Among 11 crystals that contain lead, the one with a transverse speed of sound of 2.69 km/s, within 0.07 km/s, is sought. Candidates are calculated one after another with MACE-MPA-0+D3(BJ), using MACE.

The following table gives the known mean atomic mass of every candidate.

\begin{tabular}{lr}
\hline
candidate & mean atomic mass (u) \\
\hline
HfTiPb2O6 (Amm2) & 74 \\
Sr6SnPbO2 (P4/mmm) & 88 \\
HfAl2PbO6 (P4/mmm) & 54 \\
TaPb2BiO6 (C2/m) & 90 \\
HfTiPb2O6 (P4/mmm) & 74 \\
Ti2SnPbO6 (P4/mmm) & 52 \\
SrTi2PbO6 (Fm-3m) & 49 \\
TiSnPb2O6 (Fm-3m) & 68 \\
Pb2CO6 (C2) & 58 \\
TiPbSeO2 (P4/mmm) & 73 \\
BaSn2PbO6 (Pmm2) & 68 \\
\hline
\end{tabular}

Previous results for crystals that contain lead show mean atomic mass and transverse speed of sound varying in opposite directions in most cases, those with a higher mean atomic mass having a lower transverse speed of sound. This was used to direct the search.

The search begins with BaSn2PbO6, which gives 3.15 km/s. The value exceeds the target. The next candidate therefore has a higher mean atomic mass: HfTiPb2O6 (Amm2), at 74 u, which gives 2.35 km/s. A straight line through the last two results puts the target at a mean atomic mass of about 71 u. Of the remaining candidates, TiPbSeO2 comes nearest, with 73 u, and gives 2.70 km/s. Its value lies within the tolerance, and it is thus the crystal sought.